For ZrNbN2 (P4/mmm), the biaxial strain in the (001) plane is to be found at which the density equals 8.168 g/cm³ to within 0.030 g/cm³. The question is answered by calculations with revPBE, using VASP. No settings other than -4.5, -3, -1.5 and 0 % were considered in the calculations.

A first run is made at 0 %. It gives 7.614 g/cm³. The next run used −3 %, which gave 7.981 g/cm³. This setting was chosen on the side indicated by physics, since stretching a crystal usually lowers its density and the preceding value was too low. By a linear estimate from the last two runs, the target lies at about −4.5 %. The run is made at the nearest available setting, −4.5 %, and gives 8.178 g/cm³. With 8.178 g/cm³ at −4.5 %, the target is reached. The search required three runs.